Aim: find which of 13 crystals that contain aluminium reaches a Young's modulus of 140.9 GPa, give or take 5.0 GPa. Method PET-OMat-S, program UPET, one crystal at a time. From earlier calculations I already have the volume per atom of each candidate:

| candidate | structure | volume per atom (Å³) |
|---|---|---|
| Al3GaSbAs3 | Imm2 | 25.20 |
| Al4GaInSb6 | P3m1 | 31.18 |
| Al4CoNiPt2 | P4/mmm | 13.38 |
| Al3Cu | P4/mmm | 14.87 |
| AlIn2N3 | Cmc2_1 | 13.98 |
| ScAlCdAu | F-43m | 19.10 |
| Al2GaIn3As3P3 | P31m | 25.00 |
| Al5GaAs5P | Pm | 23.10 |
| Mn6AlAgC2 | P4/mmm | 11.64 |
| Al6CoNi2 | P-31m | 13.75 |
| AlGaIn3Sb5 | P1 | 33.80 |
| AlIn2As2P | Imm2 | 26.28 |
| Sc4Al3Ru | Im-3m | 18.45 |

I go by a trend from earlier results for crystals that contain aluminium: the ones with a larger volume per atom mostly have a lower Young's modulus.

For ScAlCdAu, the first candidate, the Young's modulus is 52.5 GPa. Below target, so I go to Mn6AlAgC2, with a smaller volume per atom of 11.64 Å³, and get 188.6 GPa. A straight line through the last two results puts the target at a volume per atom of about 14.25 Å³. Of the candidates left, AlIn2N3 is nearest (13.98 Å³), and it gives 178.3 GPa. Too high, so next a crystal with a larger volume per atom: Sc4Al3Ru, at 18.45 Å³. It gives 144.4 GPa. It matches 140.9 GPa within the tolerance, so this is the crystal I wanted.